Sought here is a crystal among 11 crystals of the WC type with a heat capacity at 300 K of 24.5 J/(K·mol of atoms), within 0.2 J/(K·mol of atoms). Values come from PET-OMAD-S in UPET 0.3.1, one candidate at a time. From earlier calculations, each candidate has a known volume per atom:

```
candidate	volume per atom (Å³)
TaN	10.634
MoSb	19.090
VN	8.328
YTe	28.289
LiPt	13.429
NbN	10.668
CuIr	12.964
LiMg	20.880
HfS	16.644
ZrSe	19.434
LiIr	13.131
```

Guiding the choice is a trend from earlier results for crystals of the WC type: those with a larger volume per atom mostly have a higher heat capacity at 300 K.

The first candidate is LiMg, and its heat capacity at 300 K comes out as 23.4 J/(K·mol of atoms).

Too low. Turning to a larger volume per atom, the next candidate is YTe (28.289 Å³), which gives 24.5 J/(K·mol of atoms).

This crystal is the one sought, matching 24.5 J/(K·mol of atoms). The search ends after two runs.